Calculations with PBEsol, run in GPAW 26.7.0, were set up to find the biaxial strain in the (110) plane at which the mean nearest-neighbour distance of CdGeP2 (I-42d) reached 2.3943 Å, give or take 0.0007 Å. Only a fixed set of settings was available for the simulations: 0, +0.8, +1.6 and +2.4 %.

The search began at 0 %, which gave 2.3899 Å. The value so far was too low. Since stretching a crystal usually moves its atoms apart, the next run used +1.6 %, which gave 2.3993 Å.

Drawing a straight line through the two latest results suggested about +0.75 %. The nearest setting, +0.8 %, gave 2.3945 Å. The value was within the tolerance of the target, which ended the search after three runs.